## Strain along [010] under uniaxial stress needed for a target volume per atom in ScB7N8 (Cm)

Target: a volume per atom of 9.44 Å³ for ScB7N8 (Cm), within 0.01 Å³. Setting varied: strain along [010] under uniaxial stress. Method: SevenNet-0+D3(BJ) in SevenNet. The data set covers 0, +1, +2 and +3 % and no other settings.

Run 1 is at 0 %. The result is 9.32 Å³. The last value was too low. It is known that stretching a crystal usually gives it more volume. The next run therefore uses +1 %, and the result is 9.36 Å³.

By a straight line through the last two points, the target lies at about +3.0 %. Nearest setting: +3 %. Result: 9.44 Å³. The result is within the tolerance, so no further run is needed.